Finding the biaxial strain in the (001) plane that gives Ge3SnSe2S2 (Pm) the wanted band gap

To find the biaxial strain in the (001) plane that gives Ge3SnSe2S2 (Pm) a band gap of 0.51 eV (within 0.03 eV), I ran GPAW with LDA at several settings. All crystal structures come from an earlier relaxation with rev-vdW-DF2. We can only run it at -1.6, -0.8, 0, +0.8 and +1.6 %.

First I tried 0 %. The result was 0.69 eV. That is too high. One run doesn't tell which way to go, so I ran a second one at −1.6 %. It gave 0.44 eV. Drawing a straight line through the last two points gives about −1.15 %. The closest I could run was −0.8 %, which gave 0.60 eV. The search ends without a match. The target of 0.51 eV lies between the results for −1.6 % and −0.8 %, which are neighbouring settings. Both miss the tolerance. −1.6 % comes closest, with 0.44 eV. A line between the two points gives about −1.25 %.